**Which of the crystals that contain niobium has the wanted maximum zone-centre phonon frequency without LO shift**

The task: among 13 crystals that contain niobium, find one with a maximum zone-centre phonon frequency without LO shift of 519 cm⁻¹, give or take 10 cm⁻¹. Each candidate is calculated separately with PET-OMat-S, using UPET.

For each candidate, the volume per atom is known from earlier calculations and is shown in the table.

```
candidate	volume per atom (Å³)
ZrNb2Mo2N5 (Imm2)	11.0
HfNb3N4 (R-3m)	11.2
HfTa4NbC4 (C2/m)	13.2
Zr2NbMo3N6 (P3m1)	11.0
HfTiNbWN4 (P2/m)	10.7
TaNbN (P3m1)	13.7
Mg2NbBiN4 (I-4m2)	12.4
Ta2NbN3 (P6_3/mmc)	11.0
Ta2NbN3 (P-3m1)	11.0
NbPtIrMo5 (Pmm2)	15.9
Zr2NbCN2 (I4mm)	12.0
NbNiSi2Ge2 (C2)	14.9
NbGaCS (R3m)	14.1
```

Among crystals that contain niobium, a larger volume per atom has mostly gone with a lower maximum zone-centre phonon frequency without LO shift in earlier results, which tells us where to look.

Starting with Zr2NbCN2, we get 581 cm⁻¹.

Since the result exceeds the target, the next candidate has a larger volume per atom. This is HfTa4NbC4 (13.2 Å³), which gives 668 cm⁻¹.

The value for HfTa4NbC4 went the wrong way. This shows that the volume per atom is only a rough guide. Since the result exceeds the target, the next candidate has a larger volume per atom. This is NbNiSi2Ge2 (14.9 Å³), which gives 341 cm⁻¹.

From the last two results, a straight line points to a volume per atom of about 14.0 Å³. Among those left, NbGaCS is closest with 14.1 Å³. The calculation gives 464 cm⁻¹.

A linear estimate from the last two results suggests a volume per atom of roughly 13.7 Å³. We take TaNbN, whose volume per atom of 13.7 Å³ is nearest, and get 521 cm⁻¹.

The result is close enough, so the search can stop here with this crystal.